Using r2SCAN+D3(BJ) in VASP, we compute the density of 8 crystals that contain niobium one by one until a candidate reaches 8.23 g/cm³ within 0.10 g/cm³.

The following table gives the known mean atomic mass of each candidate.

| candidate | structure | mean atomic mass (u) |
|---|---|---|
| TaNbS4 | P1 | 67.0 |
| Ta3NbS8 | R3m | 74.4 |
| Ta3NbS8 | Imm2 | 74.4 |
| Nb2W2Te3S5 | Pm | 91.4 |
| NbW3Se7S | Pm | 102.4 |
| NbSnS4 | P3m1 | 56.6 |
| NbW3Te4S4 | P3m1 | 106.9 |
| NbMo2Se3S3 | P3m1 | 68.7 |

The choice follows a trend from earlier results: among crystals that contain niobium, a higher mean atomic mass mostly comes with a higher density.

Our first calculation, for Nb2W2Te3S5, gives 6.94 g/cm³. The result lies below the target, which points to NbW3Te4S4 with its higher mean atomic mass of 106.9 u. It yields 8.20 g/cm³. The value matches the target of 8.23 g/cm³ within the tolerance, so this crystal ends the search after two runs.